### Screening crystals of three elements by band gap

The question is which of 8 crystals of three elements has a band gap of 3.91 eV, within 0.20 eV. The band gap is calculated with r2SCAN+D3(BJ) in GPAW, one candidate at a time. The crystal structures were relaxed with HSE06 before these calculations. The mean atomic mass is already known for each candidate. It is listed below.

<table>
<tr><th>candidate</th><th>mean atomic mass (u)</th></tr>
<tr><td>SrCaO2 (R-3m)</td><td>39.9</td></tr>
<tr><td>CaSiO3 (cubic perovskite)</td><td>23.2</td></tr>
<tr><td>AgGaS2 (P3m1)</td><td>60.4</td></tr>
<tr><td>Ge2Bi2O7 (Fd-3m)</td><td>61.4</td></tr>
<tr><td>PNO (I2_12_12_1)</td><td>20.3</td></tr>
<tr><td>CdGeP2 (I-42d)</td><td>61.7</td></tr>
<tr><td>AlAuS2 (I-42d)</td><td>72.0</td></tr>
<tr><td>AlAgS2 (P3m1)</td><td>49.7</td></tr>
</table>

The choice of candidate relies on earlier results for crystals of three elements. In those results, the band gap is mostly smaller where the mean atomic mass is higher.

For Ge2Bi2O7, the first candidate, the band gap is 2.79 eV.

The value is too low. The next crystal, AlAgS2, has a lower mean atomic mass of 49.7 u. The result is 2.29 eV.

This goes against the rule of thumb. AlAgS2 moved the result away from the target. Factors other than the mean atomic mass play a part. With the result too low, SrCaO2 is chosen for its lower mean atomic mass of 39.9 u. It returns 3.95 eV.

This matches the target of 3.91 eV within the tolerance. The search ends with this crystal.